### MoSeS (R3m): choice of biaxial strain in the (0001) plane for a target in-plane stress

At what biaxial strain in the (0001) plane does the in-plane stress of MoSeS (R3m) reach 3.852 GPa, within 0.400 GPa? Calculations with r2SCAN+D3(BJ) in VASP answer this. No setting other than -1.5, -0.75, +0.75 and +1.5 % is open for a run.

Starting at +0.75 % gives a value of 1.860 GPa. A value that is too low calls for a change of setting. It is known that more stretching needs more tensile stress. This points to +1.5 %. With +1.5 %, the value is 3.636 GPa. That is within the allowed distance from 3.852 GPa. The search is complete.